Density of SiGe3 (R-3m) as a function of biaxial strain in the (0001) plane

Target: a density of 4.54 g/cm³ for SiGe3 (R-3m), within 0.01 g/cm³. Setting varied: biaxial strain in the (0001) plane. Method: r2SCAN in VASP. The data set covers 0, +0.5, +1 and +1.5 % and no other settings.

First run: at +0.5 %, 4.58 g/cm³. The last value was too high. It is known that stretching a crystal usually lowers its density. The next run therefore uses +1.5 %, and the result is 4.50 g/cm³.

Drawing a straight line through the last two results puts the target near +1.00 %. The closest setting we can use is +1 %. The result is 4.54 g/cm³. This is close enough to 4.54 g/cm³. The search is complete.

Each run described above appears in the table below, in order.

| strain (%) | density (g/cm³) |
|---|---|
| 0.5 | 4.58 |
| 1.5 | 4.50 |
| 1 | 4.54 |